Which of 11 crystals of space group P-1 has a mean nearest-neighbour distance of 2.21 Å, within 0.05 Å? The mean nearest-neighbour distance is calculated with PET-MAD-S 1.6+D3(BJ) in UPET, one candidate at a time.

The table lists the mean atomic mass of each candidate, which is already known:

```
candidate,mean atomic mass (u)
Re3Se4Cl,113.7
SnH22C16Br6N2F2,17.9
V2AlBiO8,38.8
H6C14SN2OF2,11.1
HgH4C3NF2,26.6
RuP3,48.5
ZrHfCl8,55.3
P2S3,31.6
Cd3Br2Cl4,71.0
TaVCdO6,48.9
H25C23NO4,7.2
```

We rely on a trend seen in crystals of space group P-1. There, the mean nearest-neighbour distance is mostly larger when the mean atomic mass is higher. The trend applies only to crystals of space group P-1.

HgH4C3NF2 is calculated first and gives 1.44 Å. This is too low. The next candidate should have a higher mean atomic mass. Cd3Br2Cl4, at 71.0 u, gives 2.66 Å. A straight line through the two latest results hits the target at a mean atomic mass of roughly 54.6 u. The best match left is ZrHfCl8 with 55.3 u. Its value is 2.39 Å. By a linear estimate, the target corresponds to a mean atomic mass of about 44.8 u. Among those left, RuP3 (48.5 u) is closest. The calculation gives 2.22 Å. This is within the tolerance. The search is complete.